**Share of Fe replaced by Ni needed for a target lattice parameter a of FeO (rock salt)**

Aim: find the share of Fe replaced by Ni at which the lattice parameter a of FeO (rock salt) reaches 4.228 Å, within 0.008 Å. Calculations with PET-OMat-S in UPET answer this. The choice of setting is limited to 0, 25, 50, 75 and 100 %.

Start at 25 %. The run gives 4.358 Å. The result lies above the target. A second run at 0 % is needed to find the direction. It gives 4.392 Å. The direction was wrong. The next run is at 75 %. Result: 4.271 Å. Not far enough yet. Going further, to 100 %, gives 4.226 Å. This is within the tolerance. The search ends.